This section determines the biaxial strain in the (001) plane at which the volume per atom of InP (zinc blende) reaches 26.467 Å³, within 0.030 Å³, using GFN1-xTB calculations in tblite. Runs can be carried out at -1, 0, +1 and +2 %, and at no other setting.

Starting at 0 %, the calculation returns 26.662 Å³.

It is known that stretching a crystal usually gives it more volume. As the result so far is too high, the search moves to −1 %, where the value is 26.454 Å³. This satisfies the tolerance, which concludes the search.